Goal: find among 10 crystals that contain tin a crystal whose density is 5.60 g/cm³, within 0.10 g/cm³. Each candidate was calculated separately with rev-vdW-DF2 in CP2K. The candidates and their already known mean atomic masses were as follows.

\begin{tabular}{lr}
\hline
candidate & mean atomic mass (u) \\
\hline
SnPbSe2 (P4/mmm) & 121.0 \\
Ge3SnO8 (P2) & 38.7 \\
MoSnSe2S2 (P3m1) & 72.8 \\
ZrSn3Se8 (P-3m1) & 89.9 \\
GeSnS2 (Pmc2\_1) & 63.9 \\
GeSn5C4 (P3m1) & 71.4 \\
Pt2SiSn (Pmn2\_1) & 134.2 \\
Ca2SnO4 (Imma) & 37.6 \\
ZnCdSn2As4 (I-4) & 89.4 \\
Mg2SiSnAs4 (I-4) & 61.9 \\
\hline
\end{tabular}

Earlier results for crystals that contain tin showed that those with a higher mean atomic mass mostly have a higher density. This guided the choice of candidates.

1. We started with GeSnS2, which gave 4.50 g/cm³.
2. The value was below the target. We moved to a higher mean atomic mass and took MoSnSe2S2 (72.8 u), which gave 5.54 g/cm³.

That matched the target of 5.60 g/cm³, and no further crystals were checked.